# Finding the share of Ga replaced by In that gives Ga2O3 (R-3c) a chosen band gap

For Ga2O3 (R-3c), the band gap should reach 2.909 eV, within 0.090 eV. The task is to find the share of Ga replaced by In at which this happens. Each run is an HSE06@PBE calculation in GPAW 26.7.0. Before these calculations, all structures were relaxed with PBEsol. The calculations can only be done at 0, 25, 50, 75 and 100 %.

I started at 25 %. This gives 3.775 eV. So far the value is too high. A single run cannot show the direction. The next run is at 50 %. It gives 3.311 eV. The last two runs define a straight line. This line reaches the target at roughly 72 %. The run at the nearest setting, 75 %, gives 2.914 eV. This value is close enough to 2.909 eV. No further runs are needed.